Finding the biaxial strain in the (0001) plane that gives TiSnTeS3 (P3m1) a desired volume per atom

Calculations with PBE+D3(BJ) in GPAW 26.7.0 are used to determine the biaxial strain in the (0001) plane at which TiSnTeS3 (P3m1) reaches a volume per atom of 22.65 Å³, allowing a deviation of 0.02 Å³. Calculations are available only at -0.5, 0, +0.5 and +1 %, so the answer can be given only in terms of these settings.

Starting at 0 %, the first run returns 22.36 Å³. The value obtained so far is too low, and since stretching a crystal usually gives it more volume, the next run was placed at +0.5 %, which gave 22.51 Å³. From a straight line through the last two results, the target should be reached at about +0.97 %, and the run at the nearest available setting, +1 %, yields 22.66 Å³. This lies within the tolerance of the target, and the search therefore ends here.